### On the volume per atom of crystals of space group Imm2 and the search for a target value

We search 9 crystals of space group Imm2 for a volume per atom of 22.04 Å³, allowing a tolerance of 0.40 Å³. Each candidate is treated individually with tblite 0.8.0 at the GFN1-xTB level. For every candidate, the mean atomic mass is available beforehand and is summarized in the table.

| candidate | mean atomic mass (u) |
|---|---|
| In4BAsP4 | 66.9 |
| B3AsP2 | 28.2 |
| Ga2In3P5 | 63.9 |
| Ga3AsP2 | 57.7 |
| Al4GaP5 | 33.3 |
| AlB4AsP4 | 26.9 |
| Al3Ga2As3P2 | 50.7 |
| Al2GaAs2P | 50.8 |
| Al3AsP2 | 36.3 |

Earlier results for crystals of space group Imm2 show that those with a higher mean atomic mass mostly also have a larger volume per atom. This tendency guides the choice of candidates.

1. Calculation of the volume per atom of AlB4AsP4, the first candidate, gives 13.80 Å³.
2. This result is too low, so a crystal with a higher mean atomic mass is chosen next: Ga3AsP2, with a mean atomic mass of 57.7 u. It gives 22.93 Å³.
3. A linear estimate from the two most recent results suggests a mean atomic mass of approximately 54.7 u. The nearest remaining candidate is Al2GaAs2P, with 50.8 u, which yields 22.07 Å³.

With this result, the desired crystal has been found after three runs in total.